**Tuning CdTe (zinc blende) to a set lattice parameter a through the pressure**

Target: a lattice parameter a of 6.3035 Å for CdTe (zinc blende), within 0.0090 Å. The pressure is varied. Runs use PBEsol in VASP. Runs are available only at 0, 1.5, 3 and 4.5 GPa.

First run: 0 GPa, giving 6.4929 Å. The value is too high, and pressure usually shortens the lattice parameters. So 3 GPa comes next. It gives 6.3598 Å.

A linear estimate from the last two runs puts the target at about 4.3 GPa. The next run is at 4.5 GPa, the nearest setting. Result: 6.3060 Å. This is within the tolerance. The search ends.